Adjusting strain along [100] under uniaxial stress to bring Ga8As5P3 (P2) to a target band gap

Target for Ga8As5P3 (P2): a band gap of 1.437 eV, within 0.003 eV. I vary the strain along [100] under uniaxial stress and calculate each setting with r2SCAN in VASP. I can only run the calculations at -2.25, -1.5, -0.75 and 0 %.

The first setting I try is −1.5 %. Result: 1.409 eV.

The value is below the target, but one point is not enough to know which way to go. At −2.25 % I get 1.350 eV.

The last step went the wrong way. At −0.75 %, on the opposite side, I get 1.429 eV.

That moved the right way but not far enough, so I go further, to 0 %. It gives 1.436 eV.

That is within the tolerance, so I stop here after four runs.